The aim is to find the thickness of a film with (10-10) faces at which NiPdSi (P-62m) has a mean nearest-neighbour distance of 2.350 Å within 0.001 Å, using MACE-MPA-0 calculations in MACE. Runs are available only at 5.3, 10.6, 15.8 and 21.1 Å.

At 5.3 Å, the starting point, the result is 2.337 Å. A run at one limit of the range gave a value that is too low. The search can only move inward from there. Next comes 15.8 Å, with a result of 2.355 Å.

The target falls between 5.3 Å and 15.8 Å. A run at 10.6 Å gives 2.350 Å. This meets the target of 2.350 Å within the allowed deviation. No further runs are needed.

The complete set of runs, in the order they were made, appears in the table below.

```
thickness (Å)  mean nearest-neighbour distance (Å)
5.3                                          2.337
15.8                                         2.355
10.6                                         2.350
```